We want to find the share of Cs replaced by Ag at which the band gap of CsCl (rock salt) reaches 0.93 eV, within 0.10 eV. We answer this with calculations using PBE+D3(BJ) in VASP. Before these calculations, the structures had been relaxed with a different method, PBEsol. The runs are limited to 0, 25, 50, 75 and 100 %.

The first run is at 25 %. It gives 1.83 eV.

This is above the target. We cannot yet tell which way to move. A second run at 0 % gives 5.04 eV.

The last step went the wrong way. So the next run is at 75 %, on the other side. It gives 1.19 eV.

The direction was right, but the step was too small. A run at 100 %, further along, gives 0.90 eV.

This is within the tolerance of the target, so the search ends.